### Which of the crystals of space group I-42m has the wanted maximum zone-centre phonon frequency without LO shift

Our target is a maximum zone-centre phonon frequency without LO shift of 391 cm⁻¹, with a tolerance of 6 cm⁻¹, somewhere among 8 crystals of space group I-42m. We calculate the candidates one by one with PBE in CP2K. The following table gives the mean nearest-neighbour distance for each candidate, as obtained in earlier calculations.

| candidate | mean nearest-neighbour distance (Å) |
|---|---|
| ZrZnCu2Se4 | 2.479 |
| KScTi2O6 | 2.059 |
| Ga4SbAs2P | 2.466 |
| Al4SbAs2P | 2.459 |
| Al4As3P | 2.433 |
| HfZnCu2Se4 | 2.474 |
| In4SbAs2P | 2.658 |
| TiZnCu2Se4 | 2.449 |

To choose the next candidate, the workflow relies on earlier results for crystals of space group I-42m: in these, a larger mean nearest-neighbour distance mostly comes with a lower maximum zone-centre phonon frequency without LO shift.

The first candidate is TiZnCu2Se4, and its maximum zone-centre phonon frequency without LO shift comes out as 305 cm⁻¹. The result is below the target. We move to a crystal with a smaller mean nearest-neighbour distance, Al4As3P at 2.433 Å, and obtain 396 cm⁻¹. This is the crystal the search was looking for.